## The lattice parameter c of CoNiW2 (Pmmm) as a function of share of W replaced by Fe

A series of LDA calculations in SIESTA was undertaken to establish the share of W replaced by Fe at which the lattice parameter c of CoNiW2 (Pmmm) lies within 0.0100 Å of 5.2428 Å. It should be noted that results can be obtained only at 0, 25, 50 and 75 %.

The initial run was made at 50 % and produced 4.9783 Å. The result lies below the target. Since one run alone does not indicate the direction of change, a further calculation was performed at 75 %. It gave 4.9434 Å. The last step went in the wrong direction, so the next run was made on the other side, at 25 %. It gave 5.1248 Å. The direction of the last step was correct, but its size was not sufficient. Proceeding further to 0 % gave 5.2418 Å. The result is within the tolerance, so no further runs are required.

The table below gives the complete record of runs, arranged in the order in which they were made.

| share replaced (%) | c (Å) |
|---|---|
| 50 | 4.9783 |
| 75 | 4.9434 |
| 25 | 5.1248 |
| 0 | 5.2418 |